The target was a minimum direct gap of 1.951 eV for KLaTi2O6 (Pmm2), with a tolerance of 0.005 eV, and the setting to find was the shear strain between [001] and [010]. All runs used WC in Quantum ESPRESSO 7.5. The structures were not relaxed in these runs, as that had already been done with PBEsol. The calculations could only be run at 0, +1.8, +3.6 and +5.4 %.

At +1.8 %, the first result was 2.035 eV.

The value was above the target, but a single run gave no direction, so I tried +5.4 % as well. That gave 1.948 eV.

That was within the tolerance of the target, so the search stopped there.